Among 14 crystals of four elements, the goal is a minimum direct gap of 2.084 eV, within 0.060 eV. Candidates are calculated individually with vdW-DF-cx using SIESTA. All structures used here come from an earlier relaxation with rVV10. Here is the mean atomic mass of every candidate, which is already available.

| candidate | mean atomic mass (u) |
|---|---|
| AlGa2BN4 (Cm) | 29.16 |
| NbPb2SbO6 (Pmm2) | 72.51 |
| GeSb2Te2S2 (R3m) | 90.78 |
| GeBi2Sb2Se7 (P3m1) | 107.24 |
| GeBi2Sb2S7 (P3m1) | 79.88 |
| GeBi2Te2S2 (R3m) | 115.70 |
| Y3GeSbS7 (P3m1) | 57.13 |
| NbPb2BiO6 (Pmm2) | 81.23 |
| Sc2GeTe2S2 (R3m) | 68.84 |
| GeAs2Te2S2 (R3m) | 77.40 |
| Sc3GeSbS7 (P3m1) | 46.14 |
| GeBi3SbS7 (P3m1) | 87.15 |
| In3GeSbS7 (P3m1) | 63.61 |
| LaNbPb2O6 (Pmm2) | 74.22 |

For crystals of four elements, earlier results show that those with a higher mean atomic mass mostly have a smaller minimum direct gap. That helps decide which candidate to try next.

For the first calculation I took GeAs2Te2S2. The result is 0.455 eV. The value is below the target. A crystal with a lower mean atomic mass is needed, so I took AlGa2BN4 (mean atomic mass of 29.16 u), and it gives 2.041 eV. This crystal matches the target within tolerance, which ends the search.